Screening crystals of space group P-6m2 for a given effective electron mass

Target: an effective electron mass of 0.56 mₑ, within 0.02 mₑ, among 12 crystals of space group P-6m2. Candidates are computed one by one using PBEsol in the unnamed code.

Earlier calculations give the band gap of each candidate:

```
candidate,band gap (eV)
KSrCO3F,4.2
SnSiO4,2.8
LaScO3,1.5
Y2ScAlO6,3.1
LaScIn2O6,1.1
Pb6SeS5,1.2
HfGeO4,4.4
Lu2ScAlO6,2.9
La2HSeSF,1.7
Y5GaN6,1.0
La2BeAs2Te,1.1
Sc2AlGaO6,3.2
```

Earlier results show that, for crystals of space group P-6m2, the effective electron mass is mostly larger when the band gap is larger. This guides which candidate comes next.

The first candidate is Lu2ScAlO6, with an effective electron mass of 0.85 mₑ. Since the value is too high, we pick Pb6SeS5 with its smaller band gap (1.2 eV) and obtain 0.27 mₑ. By a straight line through the last two results, the target lies at a band gap of about 2.0 eV. The closest remaining crystal, La2HSeSF (1.7 eV), gives 0.40 mₑ. Since the value is too low, we pick SnSiO4 with its larger band gap (2.8 eV) and obtain 0.55 mₑ. This lies close enough to the target of 0.56 mₑ, which makes this crystal the answer.